# Search among crystals of space group Fm-3m for a target mean nearest-neighbour distance

Among 9 crystals of space group Fm-3m, one with a mean nearest-neighbour distance of 2.6670 Å, within 0.0300 Å, was sought. Each candidate was calculated in turn with AM05 in Quantum ESPRESSO 7.5.

The mean atomic mass of each candidate was already known and is listed below.

```
candidate   mean atomic mass (u)
AgW3                       164.8
Cs2TlBiCl6                  89.2
KLaHf2O6                    63.1
KLaZr2O6                    45.6
KLaTi2O6                    37.0
Ba2TiPbO6                   62.6
Ba2ZrSnO6                   58.1
K2TlBiCl6                   70.4
FeW3                       151.8
```

Earlier results for crystals of space group Fm-3m showed that those with a higher mean atomic mass mostly had a larger mean nearest-neighbour distance. This guided the choice of candidates.

KLaHf2O6 came first and gave a mean nearest-neighbour distance of 2.2179 Å. Since the value fell short of the target, FeW3, with its higher mean atomic mass of 151.8 u, was taken next, giving 2.6625 Å. This crystal met the target within the tolerance, so the search ended here.